Hf2Ti2VSi3 (Pm): the biaxial strain in the (010) plane required for a prescribed strain normal to the plane

Calculations at the PET-OMat-S level in UPET were used to locate the biaxial strain in the (010) plane at which Hf2Ti2VSi3 (Pm) attains a strain normal to the plane of 1.13 %, to within 0.20 %. Runs can be carried out only at -1.5, -0.75, +0.75 and +1.5 %, with no intermediate settings.

The search starts at +0.75 % with a result of -0.93 %. With the current value too low, the choice of the next setting follows from the fact that a crystal that is stretched in a plane usually gets thinner across it. Accordingly, -0.75 % is calculated next and yields 0.76 %. This moves toward the target without reaching it, and the next run, further on at -1.5 %, yields 1.66 %. Although the target of 1.13 % falls between the results for -1.5 % and -0.75 %, which are neighbours among the available settings, neither lies within the tolerance. We therefore report -0.75 % as the closest setting, with 0.76 %. A straight line through the two results crosses the target at about -1.06 %.